# Finding the thickness of a film with (11-20) faces that gives Li4CdP2 (R-3m) a chosen ionisation energy

At which thickness of a film with (11-20) faces does the ionisation energy of Li4CdP2 (R-3m) come to 4.704 eV? The tolerance is 0.009 eV. To answer this, I ran HSE06@PBE calculations in GPAW 26.7.0. These calculations start from structures that had already been relaxed with PBE. We were limited to runs at 4.4, 6.6, 8.7 and 10.9 Å.

A first run is made at 8.7 Å. It gives 4.721 eV. The first result is too high. It is not yet clear which way to go. To find out, a run at 6.6 Å follows. It gives 4.699 eV. This is within the tolerance. The search is complete.